We have 10 crystals of space group Imm2 and want one whose longitudinal speed of sound is 6.56 km/s, plus or minus 0.20 km/s. One candidate at a time, we calculate it with SevenNet-0 in SevenNet.

For each candidate the mean atomic mass is already available, as listed below.

```
candidate   mean atomic mass (u)
AlGaAuSb3                  109.8
TaNbC2                      74.5
Al4BSbAs4                   54.0
Nb2PbS                     106.3
Si3Ge5Sn2                   68.5
SnPb2Te2Se                 144.5
MgSiO3                      20.1
In3As2P                     87.5
ZnCd2TeS2                   80.3
ZrHfTiN3                    59.9
```

Earlier results for crystals of space group Imm2 show that those with a higher mean atomic mass mostly have a lower longitudinal speed of sound. That gives us a way to choose the next candidate.

1. Let's begin with Si3Ge5Sn2. Its longitudinal speed of sound is 4.06 km/s.
2. The value is below the target, so we move to MgSiO3, with its lower mean atomic mass of 20.1 u. It gives 8.46 km/s.
3. If we draw a straight line through the last two points, the target sits at a mean atomic mass near 41.0 u. The closest remaining candidate is Al4BSbAs4, at 54.0 u, which gives 5.22 km/s.

So where does that leave us? Going by the results so far and the rule we used to steer the search, the crystal we want should have a mean atomic mass somewhere between 20.1 u and 54.0 u. None of the candidates we haven't tried yet falls in that window. The closest we got was Al4BSbAs4, at 5.22 km/s, so after three runs this is where the search ends without a match.